### Crystals of four elements: selection of a candidate by maximum zone-centre phonon frequency without LO shift

Which of 10 crystals of four elements has a maximum zone-centre phonon frequency without LO shift of 303 cm⁻¹, to within 20 cm⁻¹? To answer this, candidates are calculated one after another with PET-OMat-S in UPET 0.3.1.

For all candidates, the mean atomic mass is available in advance, as shown below.

\begin{tabular}{lrr}
\hline
candidate & structure & mean atomic mass (u) \\
\hline
InB2AsP2 & I-4m2 & 45.6 \\
Ga3Fe3Co4Ni2 & P-3m1 & 60.8 \\
Cu2WSnO6 & R-3 & 52.6 \\
GaB4PN4 & R3m & 20.0 \\
YCoIrSi2 & I-4m2 & 79.2 \\
HfVCo4Si4 & Cmmm & 57.8 \\
Mo3GeSnC3 & P3m1 & 64.4 \\
MnZn3Te3Se & Amm2 & 89.1 \\
ZrHfNbN3 & P3m1 & 67.4 \\
Ti2TaRu4W & P4/mmm & 108.1 \\
\hline
\end{tabular}

In earlier results for crystals of four elements, the crystals with a higher mean atomic mass mostly have a lower maximum zone-centre phonon frequency without LO shift. The search makes use of this.

HfVCo4Si4 is calculated first. Its maximum zone-centre phonon frequency without LO shift is 530 cm⁻¹.

This is too high, so a crystal with a higher mean atomic mass is taken next. The choice is YCoIrSi2, with a mean atomic mass of 79.2 u, and it gives 447 cm⁻¹.

Since the result is too high, the search moves to a higher mean atomic mass. The candidate MnZn3Te3Se, whose mean atomic mass is 89.1 u, gives 192 cm⁻¹.

The screening stops here without a result. Taken together, the computed values and the selection rule indicate a mean atomic mass between 79.2 u and 89.1 u for the wanted crystal, and none of the candidates still untried lies in that range. The value closest to the target of 303 cm⁻¹ was 192 cm⁻¹, obtained for MnZn3Te3Se.